### Screening crystals of space group Cm that contain nitrogen for a target band gap

Which of 13 crystals of space group Cm that contain nitrogen has a band gap of 1.039 eV within 0.100 eV is determined by PBEsol calculations in Quantum ESPRESSO 7.5, one candidate at a time. For all candidates, the mean atomic mass is known beforehand:

```json
[
  {"candidate": "HfW2SnN4O4", "mean atomic mass (u)": 65.41},
  {"candidate": "MgAl4GeN6", "mean atomic mass (u)": 24.08},
  {"candidate": "BaSr3Si4N8", "mean atomic mass (u)": 39.04},
  {"candidate": "Ga4In2Sb3N3", "mean atomic mass (u)": 76.32},
  {"candidate": "In3AsPN", "mean atomic mass (u)": 77.39},
  {"candidate": "YSc3InN5", "mean atomic mass (u)": 40.86},
  {"candidate": "Al2GaSb2N", "mean atomic mass (u)": 63.54},
  {"candidate": "Y3Sc2AlN6", "mean atomic mass (u)": 38.97},
  {"candidate": "Sc3AlGa2N6", "mean atomic mass (u)": 32.11},
  {"candidate": "Al5Ga3N8", "mean atomic mass (u)": 28.51},
  {"candidate": "Al3AsPN", "mean atomic mass (u)": 33.47},
  {"candidate": "Ga3AsPN", "mean atomic mass (u)": 54.85},
  {"candidate": "Al2GaIn2N5", "mean atomic mass (u)": 42.34}
]
```

Earlier results for crystals of space group Cm that contain nitrogen show that those with a higher mean atomic mass mostly have a smaller band gap, which guides the choice.

First, Sc3AlGa2N6 is calculated: 2.687 eV. To lower the result, Ga3AsPN is chosen for its higher mean atomic mass of 54.85 u. It gives 0.000 eV. Linear estimation from the last two results suggests a mean atomic mass near 46.06 u. Among the remaining crystals, Al2GaIn2N5 with 42.34 u is closest and gives 1.102 eV. This is within tolerance of the target, 1.039 eV, so this crystal is the one sought. The search took three runs.